At which share of Sn replaced by Si does the band gap of SnO2 (rutile) reach 4.609 eV, within 0.200 eV? We answer this with SCAN calculations in VASP 6.6.1. We can run calculations only at 0, 25, 50, 75 and 100 %.

The search begins at 100 %, with a result of 6.481 eV. The first run uses a setting at the end of the available range and gives a value that is too high. Only settings on one side remain, so the next run uses 75 %, which gives 4.494 eV. The target of 4.609 eV is met within the tolerance, so no further run is needed. Interpolated between the runs, exactly 4.609 eV lies at roughly 76.4 %.